**Choosing the thickness of a hydrogen-capped film with (111) faces that gives C (diamond) a wanted ionisation energy**

We want the thickness of a hydrogen-capped film with (111) faces at which C (diamond) has an ionisation energy of 4.474 eV, give or take 0.020 eV. To find it we run HSE06 calculations with VASP. The geometries used here come from an earlier relaxation with PBEsol. Keep in mind, though, that runs are possible at 6.2, 8.2, 10.3 and 12.3 Å and nowhere in between.

Our opening run at 10.3 Å yields 4.213 eV.

We're too low, and we need a second point to see the trend, so we run at 6.2 Å. The result is 4.473 eV.

That result is within the tolerance, and the search ends.